This search looks for the biaxial strain in its plane that gives Sb2S3 (single layer) an electron affinity of 4.886 eV. The tolerance is 0.020 eV. Each run uses HSE06 in VASP 6.6.1. All structures had first been relaxed with PBEsol. The search is limited to -1, -0.5, 0, +0.5 and +1 %. Runs cannot be made at any other setting.

At 0 %, the first calculation gives 4.931 eV. The value is above the target. One run does not show which way to go. So a second run is made at −0.5 %, giving 4.845 eV. No setting meets the target. Its value, 4.886 eV, falls between the results for −0.5 % and 0 %. These two settings are neighbours. Both miss by more than the tolerance. −0.5 % comes closest, with 4.845 eV. Linear interpolation puts the target at about −0.26 %.